Finding the share of P replaced by Si at which B6AsP5 (Cm) reached a chosen maximum gap near the Fermi level

I wanted to know at which share of P replaced by Si the maximum gap near the Fermi level of B6AsP5 (Cm) would come to 0.91 eV, within 0.03 eV. This was worked out with PBEsol calculations in VASP. Calculations could be done only for the settings 0, 6.67, 10 and 20 %, and no values between or beyond these were available.

At 20 %, the first calculation gave 0.39 eV. The value from the first run was too low, and that run had been made at one end of the range of settings. This left only settings on one side, and of these 10 % was run next, giving 0.84 eV.

The last step had not gone far enough, although the direction was correct. The next run, at 6.67 %, gave 0.92 eV. The result was within the tolerance, and the search ended here after three runs.